We want the maximum atomic spin moment of FePt (P4/mmm) at 2.95 μB, within 0.01 μB. Calculations with PBE in VASP 6.6.1 tell us which biaxial strain in the (001) plane achieves this. The answer has to come from a fixed set of settings, because runs are possible only at -1.6, -0.8, 0, +0.8 and +1.6 %.

A first calculation at 0 % gives 2.93 μB. The value lies below the target. A single run gives no direction, so we add a second run at +1.6 %, which gives 2.99 μB. A straight line through the last two runs reaches the target at about +0.53 %. The nearest available setting is +0.8 %, which gives 2.96 μB. With this value inside the tolerance, the search is complete after three runs.